Biaxial strain in the (0001) plane required for a given strain normal to the plane of CdSnF6 (R-3)

The objective is a strain normal to the plane of 1.78 % for CdSnF6 (R-3), to within 0.20 %, by adjusting the biaxial strain in the (0001) plane. Each run is a vdW-DF2 calculation in SIESTA. Only the following settings can be evaluated: -1.5, -0.75, +0.75 and +1.5 %.

At +1.5 %, the initial run gives -1.42 %.

At this stage the result is too low. It is known that a crystal that is stretched in a plane usually gets thinner across it. The search therefore moves to -0.75 %, where the value is 1.03 %.

From a straight line through the previous two points, the target should be reached at roughly -1.44 %. The next run, at -1.5 %, gives 1.79 %.

This satisfies the tolerance, and the search is concluded.

A summary of the runs, arranged in the order in which they were made, is given in the following table.

| strain (%) | normal strain (%) |
|---|---|
| 1.5 | -1.42 |
| -0.75 | 1.03 |
| -1.5 | 1.79 |